Which of the crystals that contain gold has the wanted elastic constant C33

Goal: an elastic constant C33 of 218.9 GPa, within 9.0 GPa. Candidates: 8 crystals that contain gold. Method: PBE in CP2K, one candidate per run. Each candidate has a known volume per atom from earlier calculations. See the table.

```
candidate   structure  volume per atom (Å³)
ScAuTe2           R3m                33.300
AlAuO2           R-3m                11.319
InAuSn2         P-3m1                27.823
ScGaAu2S4       P-3m1                22.034
CuAuSnBi         P3m1                23.260
GaAuTe2           R3m                32.258
AuPS4             I-4                24.079
AgAuPd6Sn4      P-3m1                18.222
```

Earlier results for crystals that contain gold show that a larger volume per atom mostly goes with a lower elastic constant C33. We use this to choose. The first candidate is GaAuTe2. Its elastic constant C33 comes out as 66.8 GPa. This is too low, so we need a smaller volume per atom. CuAuSnBi has 23.260 Å³. Its result is 125.1 GPa. Below the target. The next candidate, AgAuPd6Sn4, has a smaller volume per atom of 18.222 Å³. It gives 168.4 GPa. Draw a straight line through the last two results. It meets the target at a volume per atom of about 12.346 Å³. So we try AlAuO2, whose volume per atom is 11.319 Å³. It gives 450.0 GPa. Step back over the results. The rule and the values so far bound the volume per atom from 11.319 Å³ to 18.222 Å³. No untried candidate fits inside these bounds. Best value reached: 168.4 GPa, for AgAuPd6Sn4. Runs made in total: four runs.